### Tuning the band gap of GaS (P6_3/mmc) by biaxial strain in the (0001) plane

At which biaxial strain in the (0001) plane does the band gap of GaS (P6_3/mmc) come to 2.429 eV, within 0.010 eV? Calculations with G0W0@PBE in VASP 6.6.1 are used to answer this. Geometries come from a prior relaxation with PBE+D3(BJ). No runs can be made at settings other than -2.25, -1.5, -0.75 and 0 %.

A first run at 0 % yields 2.345 eV. Starting from an extreme setting gave a value that is too low. That leaves settings on one side only, and the next run, with −0.75 %, gives 2.403 eV.

The last step went the right way but not far enough, so the next run is at −1.5 %. It gives 2.467 eV. None of the available settings reaches 2.429 eV within the tolerance. The target lies between the results of the adjacent settings −1.5 % and −0.75 %, and −0.75 % is the closer of the two at 2.403 eV. Linear interpolation gives an estimate of about −1.05 %.